# Adjustment of biaxial strain in its plane to meet an effective electron mass specification for W3MoSe6S2 (single layer)

Question: at which biaxial strain in its plane does the effective electron mass of W3MoSe6S2 (single layer) reach 0.361 mₑ, within 0.008 mₑ? Calculations with r2SCAN+rVV10 in VASP 6.6.1 are used to answer it. Only the following settings can be checked: -1, 0, +1 and +2 %.

A first calculation at 0 % returns 0.402 mₑ. Since the value is too high and the direction is not yet known, a second run was made at -1 %. It gives 0.540 mₑ.

Reversing direction to +1 % yields 0.359 mₑ. Since this is within tolerance, the search ends after three runs. An exact value of 0.361 mₑ would correspond to roughly +0.95 %, interpolated between runs.

For reference, the runs are tabulated here in the sequence in which they were carried out.

```
strain (%),electron mass (mₑ)
0,0.402
-1,0.540
1,0.359
```